We searched for the strain along [11-20] under uniaxial stress that brought the transverse strain of LaLuO3 (P3m1) to -0.457 %, to within 0.060 %, using PBEsol calculations in VASP 6.6.1. Only a fixed set of settings was available for the simulations: -1.5, -0.75, +0.75 and +1.5 %.

The search began at +1.5 %, which gave -0.634 %.

With the current value too low, the search drew on a basic fact: a crystal that is stretched in one direction usually shrinks across it. Following it, the next run was made at -0.75 % and gave 0.383 %.

The target was bracketed by -0.75 % and +1.5 %. A run at +0.75 %, in between, gave -0.338 %.

Neither of the two neighbouring settings, +0.75 % and +1.5 %, gave a result within the tolerance, even though -0.457 % lay between their values. The best of them was +0.75 %, with -0.338 %. A straight line between the two results met the target at roughly +1.05 %.

The table below lists every run described above, in the order in which it was made.

\begin{tabular}{lr}
\hline
strain (\%) & transverse strain (\%) \\
\hline
1.5 & -0.634 \\
-0.75 & 0.383 \\
0.75 & -0.338 \\
\hline
\end{tabular}